The question is which of 13 films that contain sulfur has a band gap of 1.22 eV, within 0.06 eV. The band gap is calculated for one candidate at a time with PBEsol in Quantum ESPRESSO. From earlier calculations, the mean nearest-neighbour distance of the candidates is as follows.

| candidate | crystal structure | film | mean nearest-neighbour distance (Å) |
|---|---|---|---|
| Mg2SeS(11-20) | R-3m | 9.4 Å | 2.55 |
| ZrS2(001) | P2_1/c | 12.4 Å | 2.47 |
| Cd5TeSe2S2(100) | I-4m2 | 6.5 Å | 2.55 |
| Ba2SO(11-20) | R-3m | 6.2 Å | 2.70 |
| SnS2(001) | Fd-3m | 5.2 Å | 2.48 |
| GaBSO2(010) | Ima2 | 13.5 Å | 1.66 |
| OsS2(100) | Pnnm | 4.5 Å | 2.21 |
| V3S4(0001) | P6_3/m | 4.8 Å | 2.24 |
| TlFeNiS2(100) | I-4m2 | 3.7 Å | 2.31 |
| HfSO(100) | – | 7 Å, S at the surface | 2.17 |
| BaS(110) | rock salt | 20.2 Å | 3.10 |
| SrCu2S2(100) | I4/mmm | 11.2 Å | 2.39 |
| Ti5S2O8(001) | – | 12 Å, S at the surface | 1.98 |

The selection relies on a trend found earlier for films that contain sulfur: a larger mean nearest-neighbour distance mostly accompanies a larger band gap.

The first candidate is TlFeNiS2(100), whose band gap comes out as 0.00 eV. This is too low, so a crystal with a larger mean nearest-neighbour distance is taken next: Ba2SO(11-20), with a mean nearest-neighbour distance of 2.70 Å. It gives 1.61 eV. Being above the target, the result points to a crystal with a smaller mean nearest-neighbour distance. For SnS2(001), with 2.48 Å, the calculation gives 1.28 eV. With 1.28 eV, SnS2(001) satisfies the target, and the search is complete after three runs.